We want to find the pressure at which the density of HfTi2NbO8 (Pmmm) comes to 6.5 g/cm³, to within 0.1 g/cm³, using rev-vdW-DF2 calculations in CP2K. Only the settings 0, 4, 8 and 16 GPa are available for runs.

A first run at 0 GPa yields 6.0 g/cm³. Our current value was too low. Physics helps here: pressure raises the density. That fixes the side of the next setting, 4 GPa, and the run there gave 6.1 g/cm³.

Drawing a straight line through the last two results puts the target at roughly 20.0 GPa. The next run was therefore at 16 GPa, the nearest available setting, and gives 6.4 g/cm³. That result falls inside the tolerance, and the search ends after three runs.